### Search for a specified band gap in crystals of three elements

Using PBE+D3(BJ) in SIESTA, we calculate the band gap of 16 crystals of three elements one by one until a value of 1.58 eV, within 0.10 eV, is found. The calculations start from structures previously relaxed with PBE.

The candidates and their known mean atomic mass are as follows.

| candidate | structure | mean atomic mass (u) |
|---|---|---|
| K4I2O | I4/mmm | 61 |
| Mg3ZnO4 | R-3m | 25 |
| MgGeO3 | C2/c | 29 |
| Al3BP4 | Cm | 27 |
| Ga4GeS8 | C2/m | 47 |
| Si2GeN4 | Cc | 26 |
| Zn2SeS | P3m1 | 60 |
| Si7GeC8 | P3m1 | 23 |
| Al6AsP5 | R3 | 33 |
| MgZnO2 | R-3m | 30 |
| LiInTe2 | P3m1 | 94 |
| Si5GeN8 | R-3m | 23 |
| Ba3Cd2As4 | C2/m | 104 |
| MgZnSe2 | P6_3mc | 62 |
| Cd5Se2S3 | R3m | 82 |
| SiGeO4 | P2_1 | 27 |

Among crystals of three elements, a higher mean atomic mass mostly goes with a smaller band gap, according to earlier results. The search uses this trend. As the first candidate, Si2GeN4 has a band gap of 3.27 eV. The value is too high. We therefore turn to K4I2O, whose mean atomic mass is higher at 61 u, and obtain 1.32 eV. From the last two results, a linear estimate suggests a mean atomic mass of about 56 u. Among the remaining crystals, Zn2SeS (60 u) is closest, and its value is 1.61 eV. With a result matching 1.58 eV, this crystal is the one sought, identified after three runs.